Which pressure gives K2TiMoO6 (P4/mmm) a density of 4.401 g/cm³, within 0.020 g/cm³? Each run is a PET-OMat-S calculation in UPET 0.3.1. Calculations can be done at 0, 5, 10, 15 and 20 GPa only.

Starting at 0 GPa, the result is 4.255 g/cm³.

Current value: too low. It is known that pressure raises the density. This points to 5 GPa as the next setting, and it gives 4.392 g/cm³.

That lies close enough to the target of 4.401 g/cm³, and the search stops here after two runs.